Objective: find the pressure at which the width of the top valence band of GaP (zinc blende) reaches 4.20 eV, within 0.09 eV. Method: r2SCAN calculations in the unnamed plane-wave code. Only the settings 0, 3, 7, 15 and 50 GPa can be run.

The first run, at 0 GPa, gives 3.54 eV.

The extreme setting used first gave a value below the target, so the search continues on one side only, with 7 GPa. The result is 3.89 eV.

A straight line through the last two runs reaches the target at about 13.2 GPa. The nearest available setting is 15 GPa, which gives 4.24 eV.

This satisfies the tolerance, so no further runs are needed. Total: three runs.